**Finding the pressure that gives PbSe (rock salt) a wanted volume per atom**

Question: at what pressure is the volume per atom of PbSe (rock salt) equal to 27.33 Å³, within 0.10 Å³? Method: PBEsol calculations with Quantum ESPRESSO 7.5. Only the settings 0, 2, 4 and 6 GPa are available for runs.

The first run, at 0 GPa, gives 28.34 Å³.

The value is too high. Since pressure lowers the volume per atom, the next setting to try is 4 GPa, which gives 26.50 Å³.

Draw a straight line through the last two results: it hits the target near 2.2 GPa. The nearest setting we can use is 2 GPa, and it gives 27.38 Å³.

That is close enough to the target of 27.33 Å³, and we are done after three runs.